The aim is to identify, among 12 crystals that contain scandium, a crystal whose Debye temperature is 1095 K within 30 K. Candidates are calculated sequentially with PET-MAD-S 1.6, using UPET 0.3.1.

Values of volume per atom for the candidates, as obtained in earlier calculations, are collected below.

| candidate | structure | volume per atom (Å³) |
|---|---|---|
| YSc2N3 | P4/mmm | 12.53 |
| Y2Sc4InN7 | R3m | 12.40 |
| YScN2 | C2/m | 13.07 |
| La3ScN | Pm-3m | 27.12 |
| ScInAg2S4 | I-4 | 24.40 |
| Y3ScP4 | Pm-3m | 22.05 |
| CsRbNaScF6 | P4/nmm | 16.39 |
| Sc2AlGaN4 | I4/mmm | 10.18 |
| ScAl3N4 | Pm-3m | 9.14 |
| ScAl3Ga2N6 | Cm | 11.36 |
| ScInN2 | P4/nmm | 11.94 |
| ScAg | CsCl type | 20.04 |

Among crystals that contain scandium, a larger volume per atom has in earlier results mostly gone with a lower Debye temperature, and the choice is made accordingly. ScInN2 is calculated first. Its Debye temperature is 625 K. With the value too low, the next choice is ScAl3N4, whose volume per atom of 9.14 Å³ is smaller. The calculation gives 1100 K. This lies within the tolerance, which identifies this crystal as the one sought.